# Worked problem: a target ionisation energy among films with (11-20) faces

Problem: which of 9 films with (11-20) faces has an ionisation energy of 6.73 eV, within 0.08 eV? The ionisation energy is calculated with WC in SIESTA, one candidate at a time. The crystal structures were relaxed beforehand with another method, r2SCAN.

Earlier calculations give the following values of band gap for the candidates.

```
candidate	crystal structure	film	band gap (eV)
In2AsP(11-20)	R3m	6.3 Å	0.6
SnPb2Te2Se(11-20)	P-3m1	8.9 Å	0.8
Al3GaO6(11-20)	R-3	9.8 Å	3.4
MgZn4Te5(11-20)	R3m	4.3 Å	2.3
MgHgTe2(11-20)	R3m	6.9 Å	1.6
GeSn4Te4Se(11-20)	R3m	6.5 Å	0.6
In5As4P(11-20)	R3m	8.6 Å	1.0
Zn5Te4Se(11-20)	R3m	8.5 Å	2.0
Ga2In3As5(11-20)	R3m	6.3 Å	0.5
```

Among films with (11-20) faces, a larger band gap has mostly gone with a higher ionisation energy in earlier results, so the search uses this as a guide.

The search begins with In5As4P(11-20), which gives 4.95 eV. Too low. Next is Al3GaO6(11-20), chosen for its larger band gap of 3.4 eV, and it gives 7.78 eV. The straight line through the last two points meets the target at a band gap near 2.5 eV. The candidate closest to this is MgZn4Te5(11-20) (2.3 eV): 5.52 eV. Result: no crystal found. From the results so far and the rule that guided the search, the wanted crystal should have a band gap between 2.3 eV and 3.4 eV, yet none of the untried candidates falls in that range. The closest result was that of Al3GaO6(11-20), with 7.78 eV.